Among 13 crystals that contain tin, one with a band gap of 5.74 eV, within 0.20 eV, was searched for by calculating candidates one by one with TASK in GPAW 26.7.0. Prior to these calculations, all structures were relaxed with PBEsol. Already known for all candidates, the mean atomic mass is shown below.

```
candidate,structure,mean atomic mass (u)
Si5Ge4Sn3,P3m1,66
Li8SnO6,R-3,18
Ca2TiSnO6,I4/m,34
SiGeSn2O8,Pmmm,39
HfTiSnPbO6,F-43m,65
Si2Ge3Sn,Imm2,65
ZnSnP2,I-42d,62
Mg4CdSnO6,P-3m1,35
Sn3Se2S,P-3m1,91
SnPbSeS,P3m1,109
Ba3CdSn4O12,Pmm2,60
HfZn2SnO6,R3,52
Ba3SrSn4O12,Pmm2,58
```

For crystals that contain tin, earlier results indicate that the band gap is mostly smaller where the mean atomic mass is higher. This served as a guide in the search.

With HfTiSnPbO6 as the first candidate, the band gap is 2.92 eV.

Being too low, the value calls for a lower mean atomic mass. For Ca2TiSnO6, with 34 u, the result is 4.13 eV.

The result falls short of the target. Moving to a lower mean atomic mass, we calculated Li8SnO6 (18 u) and obtained 5.85 eV.

This crystal is therefore the one sought, and the search ended after three runs.